This entry tracks a search over pressure for MoS2 (R3m). The target is a lattice parameter a of 3.128 Å within 0.002 Å, and each run uses PET-MAD-S 1.6+D3(BJ) in UPET 0.3.1. Available settings for the runs: 0, 2, 4 and 6 GPa, and no others.

Starting point 0 GPa yields 3.174 Å. Current result is too high, and pressure usually shortens the lattice parameters. That points to 4 GPa, which comes out at 3.143 Å. From the last two runs, a linear estimate gives roughly 5.9 GPa. The closest setting that can be run is 6 GPa, and it yields 3.129 Å. This meets the tolerance. Search finished.